### Selecting one of the films with (110) faces that contain oxygen by its minimum direct gap

Among 12 films with (110) faces that contain oxygen, we look for one with a minimum direct gap of 1.6 eV ± 0.2 eV. Candidates are calculated one by one with PBEsol in Quantum ESPRESSO 7.5.

Each candidate's mean nearest-neighbour distance is already available from earlier calculations, as shown here.

```
candidate       crystal structure    film  mean nearest-neighbour distance (Å)
Y2Si2O7(110)                 C2/m   5.4 Å                                1.734
Mg2P2O7(110)                 C2/m  15.0 Å                                1.626
KTi2AlO6(110)                Amm2   6.4 Å                                1.835
RbAuO(110)                 I4/mmm   7.0 Å                                2.263
CdO(110)              zinc blende   7.2 Å                                2.127
ZnBeO2(110)                 I-42d   4.5 Å                                1.641
ZrHfO4(110)                I4_1/a   5.4 Å                                2.056
AlPO4(110)                 C222_1   5.1 Å                                1.579
Cd2As2O7(110)                C2/m  16.4 Å                                1.809
Na2ZnGeO4(110)             C222_1  10.9 Å                                1.898
ScPO4(110)               I4_1/amd   7.0 Å                                1.646
Ba2LiReO6(110)              Fm-3m  11.4 Å                                2.061
```

Among films with (110) faces that contain oxygen, a larger mean nearest-neighbour distance has mostly gone with a smaller minimum direct gap in earlier results, and the search uses this. Cd2As2O7(110) is calculated first and gives 2.1 eV. Since the value exceeds the target, we pick Na2ZnGeO4(110), with a larger mean nearest-neighbour distance of 1.898 Å. Its result is 2.7 eV. Contrary to what its mean nearest-neighbour distance suggests, the value for Na2ZnGeO4(110) moved away from the target. Factors other than the mean nearest-neighbour distance matter, and the search goes on. Since the value exceeds the target, we pick ZrHfO4(110), with a larger mean nearest-neighbour distance of 2.056 Å. Its result is 2.9 eV. ZrHfO4(110) goes against the rule of thumb, since its result lies further from the target. The mean nearest-neighbour distance alone does not decide the outcome. Since the value exceeds the target, we pick RbAuO(110), with a larger mean nearest-neighbour distance of 2.263 Å. Its result is 1.5 eV. That matches the target of 1.6 eV, and the search among the crystals stops here.